Screening of films with (001) faces that contain tellurium by surface energy

Which of 14 films with (001) faces that contain tellurium has a surface energy of 0.268 J/m², within 0.040 J/m²? The surface energy is calculated with PET-MAD-S 1.6 in UPET 0.3.1, one candidate at a time. Values of the mean nearest-neighbour distance for all candidates were available from earlier calculations and are collected below.

```
candidate       crystal structure    film  mean nearest-neighbour distance (Å)
SnTe(001)               rock salt  15.7 Å                                3.061
PdSbTe(001)                 P2_13   6.6 Å                                2.663
Pb4TeSe2S(001)               C2/m  21.3 Å                                2.912
Ru2Sb2TeS(001)               P2_1  12.0 Å                                2.456
ReTeS(001)                  F-43m   5.0 Å                                2.430
PbTe(001)               rock salt   6.6 Å                                2.981
RuTe2(001)                   Pa-3   6.4 Å                                2.589
IrTe2(001)                   C2/m   8.8 Å                                2.596
LaTe(001)               rock salt  16.0 Å                                3.176
PtBiTe(001)                 P2_13   6.8 Å                                2.720
Rh3Te4(001)                  C2/m  11.8 Å                                2.591
PdPtTe4(001)               P2_1/c  13.3 Å                                2.726
SrTe2(001)                   Pa-3   7.9 Å                                2.942
La2BiTe(001)             I4_1/amd   9.7 Å                                3.216
```

Among films with (001) faces that contain tellurium, a larger mean nearest-neighbour distance has mostly gone with a lower surface energy in earlier results, and the search uses this as a guide.

We start with IrTe2(001), which gives 0.824 J/m².

The value is too high, so we turn to SrTe2(001), whose mean nearest-neighbour distance is larger at 2.942 Å. Its result is 0.272 J/m².

With a result inside the tolerance, this is the crystal sought, found after two runs.